## Finding the pressure that gives MgTiO3 (R-3) a target longitudinal speed of sound

The aim is to find the pressure that brings the longitudinal speed of sound of MgTiO3 (R-3) to 8.969 km/s, within 0.020 km/s. Each run is a PET-OMAD-S calculation in UPET. For reference, the available settings are 0, 2.5, 5 and 7.5 GPa, and no others.

We begin at 0 GPa, which gives 8.527 km/s. Since the first run already used the outermost setting and fell short, only one side of the range is left to try. With 2.5 GPa, the value comes out at 8.685 km/s. From the last two runs, a linear estimate gives roughly 7.0 GPa. The next run is at 7.5 GPa, the nearest available setting, with a result of 8.961 km/s. The value is now close enough to 8.969 km/s, and the search ends after three runs.